Our target is a volume per atom of 11.6 Å³, within 0.6 Å³, among 11 crystals that contain scandium. The volume per atom is calculated one crystal at a time with PBE in VASP 6.6.1. Each candidate's mean atomic mass is known in advance, and the table lists it.

| candidate | structure | mean atomic mass (u) |
|---|---|---|
| ScIn3O6 | R3 | 48.54 |
| Cs2ScCuI6 | Fm-3m | 113.57 |
| ScInSe3 | Cm | 79.34 |
| YScInN3 | C2/m | 48.45 |
| Sc4V3As3 | P6_3mc | 55.74 |
| Ba2ScNbO6 | Pmm2 | 50.85 |
| MgScAg2 | Heusler | 71.25 |
| Sc2InBN4 | Cmmm | 33.95 |
| Sc2Ga10Co2Os | P4/mbm | 73.02 |
| YScAl2In2N6 | C2 | 41.79 |
| ScAl2N3 | Cc | 23.49 |

Earlier results for crystals that contain scandium show that those with a higher mean atomic mass mostly have a larger volume per atom. We use this to guide the choice.

Starting with MgScAg2, we get 19.3 Å³. That is too high, so next we take a crystal with a lower mean atomic mass: ScIn3O6, whose mean atomic mass is 48.54 u. It gives 13.0 Å³. The last two results, joined by a straight line, suggest a mean atomic mass of about 43.49 u. Nearest among the rest is YScAl2In2N6 with 41.79 u, and it comes out at 11.7 Å³. Close enough to 11.6 Å³. This crystal is the one we were after.